## Finding the biaxial strain in the (001) plane that gives BaSrTi2O6 (Imm2) the wanted in-plane stress

The goal is an in-plane stress of −2.65 GPa for BaSrTi2O6 (Imm2), with a tolerance of 0.60 GPa, and the setting we vary is the biaxial strain in the (001) plane. Each run is a PBEsol calculation in ABINIT. We can only run the calculation at a fixed set of settings, namely -1.5, -0.75, +0.75 and +1.5 %.

The first run, at −1.5 %, gives −5.94 GPa. The current value is too low. It is known that more stretching needs more tensile stress. Following that, the next setting is +0.75 %, with a result of 2.62 GPa. A linear estimate from the last two points puts the target near −0.64 %. So we go to −0.75 %, the closest available setting, and get −2.91 GPa. That is within the tolerance, so the search ends here, after three runs.